Here we want to know what strain along [0001] under uniaxial stress brings the density of ZrHf2Ti2N5 (R-3m) to 9.320 g/cm³, within a tolerance of 0.005 g/cm³. Each step is a calculation with MACE-MPA-0 using MACE. You cannot pick any value you like here. Runs are possible at -1.5, -0.75, 0, +0.75 and +1.5 %, and at no other settings.

The first calculation, at 0 %, gives 9.290 g/cm³.

So far the value is too low. Since stretching a crystal usually lowers its density, the next setting should lie on the side this points to, so we try -1.5 %. It gives 9.346 g/cm³.

Next, we draw a straight line through the last two points. It meets the target near -0.80 %, so we run at -0.75 %, the closest setting, and get 9.318 g/cm³.

We are now within the tolerance, which ends the search after three runs.